**Searching gold-doped crystals for a chosen change in volume per atom**

The question here is which of 14 gold-doped crystals has a change in volume per atom of 0.9 %, within 0.1 %. The change in volume per atom is calculated one candidate at a time with PBEsol in VASP. The distance to the site's neighbours of each candidate is already known from earlier calculations and is listed in the table below.

| candidate | crystal structure | defect | mean distance to neighbours (Å) |
|---|---|---|---|
| MgCu2 | R-3m | Au-doped, −1.5% biaxial strain in the (111) plane, cell of 24 atoms | 2.871 |
| Al3CoPtRu | P4mm | Au-doped, cell of 24 atoms | 2.787 |
| TiOs | CsCl type | Au-doped, cell of 32 atoms | 2.704 |
| Al2O3 | R-3c | Au-doped, cell of 40 atoms | 2.135 |
| Al4CoNi3 | P4/mmm | Au-doped, cell of 32 atoms | 2.587 |
| Al6NiPt3 | P3m1 | Au-doped, cell of 30 atoms | 2.742 |
| NbCo6Mo | P-6m2 | Au-doped, cell of 24 atoms | 2.598 |
| Cu | fcc | Au-doped, cell of 27 atoms | 2.585 |
| LaCu4Pd | R3m | Au-doped, cell of 24 atoms | 2.814 |
| Pd4Pt2Si3 | Amm2 | Au-doped, cell of 36 atoms | 2.507 |
| Mg4ZnO5 | R-3m | Au-doped, cell of 40 atoms | 2.293 |
| MgO | rock salt | Au-doped, cell of 32 atoms | 2.264 |
| Ir | hcp | Au-doped, cell of 36 atoms | 2.757 |
| Mg2AsI | P3m1 | Au-doped, −0.75% biaxial strain in the (0001) plane, cell of 36 atoms | 2.523 |

Earlier results for gold-doped crystals show that those with a larger distance to the site's neighbours mostly have a lower value of the change in volume per atom. This was used to guide the choice of candidates.

For the first candidate, Au-doped Cu, the calculated change in volume per atom is 2.1 %.

This is too high, so the next candidate has a larger distance to the site's neighbours: Au-doped Al3CoPtRu, with 2.787 Å. It gives 1.5 %.

The result lies above the target, so Au-doped MgCu2 is tried next, as its distance to the site's neighbours is larger (2.871 Å). It gives −0.5 %.

The last two results give a straight line. The target lies at a distance to the site's neighbours of about 2.812 Å. Of the candidates left, Au-doped LaCu4Pd is closest (2.814 Å). It gives 0.9 %.

Since this lies within the tolerance, this crystal is the one being searched for.